We look for the pressure that brings the band gap of SrTe (rock salt) to 1.541 eV (tolerance 0.008 eV), calculating with PBEsol in ABINIT 10.8.3. Runs are restricted to 0, 0.5, 1 and 2 GPa, and no other settings can be requested.

Starting at 2 GPa, the result is 1.392 eV. Since the first run already sat at the end of the range and fell short of the target, only settings on one side are left. Next is 1 GPa: 1.465 eV. A straight line through the two latest runs hits the target near −0.04 GPa, so the next run is at 0 GPa. It gives 1.542 eV. The run at 0 GPa gives 1.542 eV, which meets the target of 1.541 eV. In total this needed three runs.